What pressure brings the maximum zone-centre phonon frequency without LO shift of KAg2PS4 (I-42m) to 529 cm⁻¹? We accept anything within 2 cm⁻¹ and find it with PBEsol calculations in VASP 6.6.1. Keep in mind that runs are possible only at 0, 2, 4 and 6 GPa, and at no other setting.

Starting at 0 GPa, we get 515 cm⁻¹. Since the first run sat at one end of the range and its value was already too low, there is only one direction left to go. So we move to 4 GPa, which gives 543 cm⁻¹. If we draw a straight line through the last two points, it hits the target near 2.0 GPa. So we run at 2 GPa, the closest available setting, and get 530 cm⁻¹. Close enough, so no further runs are needed.